# Finding the biaxial strain in the (001) plane that gives Ni3Ru5 (Pmm2) its target volume per atom

At which biaxial strain in the (001) plane does the volume per atom of Ni3Ru5 (Pmm2) come to 12.63 Å³, within 0.03 Å³? We answer this with PET-OMat-S runs in UPET. The setup allows runs at -3.6, -2.4, -1.2 and 0 % and at no other settings.

We start at 0 % and get 12.80 Å³. So far the value is too high, and stretching a crystal usually gives it more volume. This points to -1.2 % as the next setting. It gives 12.62 Å³. That lies close enough to 12.63 Å³, and the search ends after two runs.